# Lattice parameter c of Mg3ZnSe4 (Cm) as a function of share of Se replaced by S

Aim: to find the share of Se replaced by S at which the lattice parameter c of Mg3ZnSe4 (Cm) reaches 6.919 Å, within 0.020 Å. Method: PBE calculations in VASP 6.6.1. Calculations can be carried out at the following settings only: 0, 25, 50, 75 and 100 %.

First setting: 0 %. Result: 7.280 Å. The first run used an end setting of the range and its result was too high, so only settings on one side remain. The next is 50 %, which gives 7.103 Å. The step went in the right direction but not far enough, so the next run is at 100 %, further on. It gives 6.924 Å. With this result inside the tolerance, the search is concluded.